Goal: a mean nearest-neighbour distance of 2.79 Å (tolerance 0.02 Å) among 8 crystals of space group P-4m2. Method: PET-MAD-S 1.6 in UPET 0.3.1, one candidate per run.

The candidates and their known mean atomic mass are as follows.

```
candidate  mean atomic mass (u)
AlIn5N6                    57.1
MgZnTe2                    86.2
Ca2Ga3Pb3                 113.9
GaBAs2                     57.6
NaCuSnN2                   46.7
InAlSb2                    96.3
ZrTiSe4                    75.8
RbGaCuN2                   49.4
```

I guide the choice by a trend seen in earlier results for crystals of space group P-4m2: those with a higher mean atomic mass mostly have a larger mean nearest-neighbour distance. I started with ZrTiSe4 and obtained 2.59 Å. To bring the value up, I picked MgZnTe2, with a higher mean atomic mass (86.2 u), and got 2.69 Å. The two latest results, joined by a straight line, point to a mean atomic mass of roughly 96.6 u. I chose InAlSb2, whose mean atomic mass of 96.3 u is closest, and got 2.72 Å. The result is below the target. Next came Ca2Ga3Pb3, with a higher mean atomic mass of 113.9 u, which gave 3.24 Å. I stopped after four runs without finding the crystal. Given the search rule and my results, its mean atomic mass should lie between 96.3 u and 113.9 u, and every untried candidate falls outside that range. The best I reached was 2.72 Å for InAlSb2.